We are looking for a bulk modulus of 53.5 GPa, within 5.0 GPa, among 8 crystals of the NiAs type. The bulk modulus is calculated for one crystal at a time, with r2SCAN+rVV10 in VASP. Here is the mean nearest-neighbour distance of each candidate, taken from earlier calculations.

```
candidate  mean nearest-neighbour distance (Å)
ScSe                                    2.7407
PbS                                     2.9904
ScS                                     2.6214
InN                                     2.3488
ScTe                                    2.9423
ScN                                     2.2752
YN                                      2.4628
SnS                                     2.9129
```

Among crystals of the NiAs type, a larger mean nearest-neighbour distance has mostly gone with a lower bulk modulus in earlier results, which tells us where to look.

First up is ScS, with a result of 107.6 GPa.

That's above the target. Next is SnS, whose mean nearest-neighbour distance is larger at 2.9129 Å, and it gives 52.6 GPa.

That is close enough. SnS gives 52.6 GPa, and the target of 53.5 GPa is met after two runs.